**Pressure as a means of setting the mean nearest-neighbour distance of Cd4SiSnO8 (P2/m)**

This study identifies, by calculation, the pressure required for the mean nearest-neighbour distance of Cd4SiSnO8 (P2/m) to equal 2.0336 Å within 0.0010 Å. All runs use PBEsol as implemented in VASP. No settings other than 0, 1.5, 3, 4.5 and 6 GPa were included in the calculations.

A first run is performed at 0 GPa and gives 2.0381 Å. The present value is too high. Because pressure usually brings the atoms closer together, the appropriate next setting is 1.5 GPa, and this yields 2.0330 Å.

The result agrees with 2.0336 Å to within the tolerance, so the search ends here, after two runs in total. Interpolation between runs places the exact target of 2.0336 Å at approximately 1.32 GPa.